The shear strain between [1-100] and [11-20] at which HfSnS4 (P3m1) attains a specified band gap

The band gap of HfSnS4 (P3m1) is to be brought to 0.91 eV, within 0.01 eV, by adjusting the shear strain between [1-100] and [11-20]. All runs use LDA in GPAW. All calculations start from geometries previously relaxed with r2SCAN+D3(BJ). Only the settings 0, +0.75, +1.5 and +2.25 % are accessible to the calculations.

At 0 %, the initial calculation yields 1.01 eV. An extreme setting was used for the first run, and the resulting value exceeded the target. The remaining settings all lie on one side of it. Of these, +0.75 % came next and gave 0.99 eV. The last step went in the right direction but not far enough, so +1.5 % is tried next. It gives 0.95 eV. A straight line through the last two runs reaches the target at about +2.25 %. The nearest available setting, +2.25 %, gives 0.91 eV. With this result inside the tolerance, the search stops.